Here we want to know what biaxial strain in the (001) plane brings the minimum direct gap of ZnTe (zinc blende) to 1.030 eV, within a tolerance of 0.003 eV. Each step is a calculation with PW91 using FLEUR MaX-R8.1. Before these calculations, the crystal structures had been relaxed with PBE. In this tutorial, the only settings we can run are -1, -0.5, 0, +0.5 and +1 %.

To begin, a run at +0.5 % yields 0.984 eV. This value is below the target, and one point alone does not show the direction to move. A second run at 0 % gives 1.030 eV. This result is close enough to the target of 1.030 eV, and the search stops here after two runs.